Target: a transverse speed of sound of 2.448 km/s, within 0.030 km/s, among 10 crystals that contain palladium. Each candidate is calculated in turn with EAM in LAMMPS. Known mean nearest-neighbour distance of the candidates, from previous calculations:

| candidate | structure | mean nearest-neighbour distance (Å) |
|---|---|---|
| Pd7PtMo4 | C2 | 2.770 |
| Co11Pd3 | P3m1 | 2.511 |
| Fe12PdPt3 | I4/mmm | 2.565 |
| FePd | R-3m | 2.648 |
| AuPd3 | Cmmm | 2.784 |
| Co2PdPt | Cmmm | 2.620 |
| FeNiCuPd | Pmm2 | 2.554 |
| Fe4CoPd5 | P4/mmm | 2.647 |
| Pd2Pt7 | P-31m | 2.753 |
| Fe2Ni8PdPt | Pm | 2.471 |

Among crystals that contain palladium, a larger mean nearest-neighbour distance has mostly gone with a lower transverse speed of sound in earlier results. The choice is guided by this. First candidate: Pd2Pt7. Result: 1.811 km/s. Since the last value falls short of the target, a candidate with a smaller mean nearest-neighbour distance is chosen. FeNiCuPd (2.554 Å) gives 2.102 km/s. The value lies below the target. A smaller mean nearest-neighbour distance is therefore sought, and Fe2Ni8PdPt, at 2.471 Å, gives 2.427 km/s. This crystal is the one sought, and the search ends.